The target is a lattice parameter c of 9.511 Å for Mg3Ag2P2S (P4/mmm), with a tolerance of 0.020 Å. The setting varied is the pressure. Each run uses r2SCAN in VASP 6.6.1. Calculations are available only at 0, 4, 8, 12 and 16 GPa.

A first calculation at 16 GPa yields 9.109 Å. A result that is too low calls for a change of setting. The change is chosen because pressure usually shortens the lattice parameters. 8 GPa is taken next. It yields 9.282 Å. The straight line through the last two points gives −2.6 GPa. The nearest possible setting is 0 GPa. There the value is 9.516 Å. The result matches the target of 9.511 Å within the tolerance. No further run is needed.

Below, each run appears as one row. The rows follow the order in which the runs were made.

```
pressure (GPa)	c (Å)
16	9.109
8	9.282
0	9.516
```